### Lu2Si2O7 (C2/m): pressure required for a target lattice parameter c

The pressure is sought at which Lu2Si2O7 (C2/m) has a lattice parameter c of 4.6052 Å, within 0.0040 Å, using calculations with PBEsol in SIESTA. Runs could be performed at 0, 4, 8, 12 and 16 GPa and at no other settings.

The search starts at 8 GPa, which gives 4.6450 Å. The result is too high, and because pressure usually shortens the lattice parameters, the search moves to 16 GPa, where the value is 4.5961 Å. Since the target falls between the results at 8 GPa and 16 GPa, the next run is at 12 GPa, which gives 4.6173 Å. Neither 12 GPa nor 16 GPa, adjacent among the available settings, gives a result within the tolerance, although the target of 4.6052 Å lies between them. The better of the two is 16 GPa, with 4.5961 Å. A straight line through both results meets the target at roughly 14.3 GPa.

The runs described above are listed below in the order in which they were made.

```
pressure (GPa)   c (Å)
8               4.6450
16              4.5961
12              4.6173
```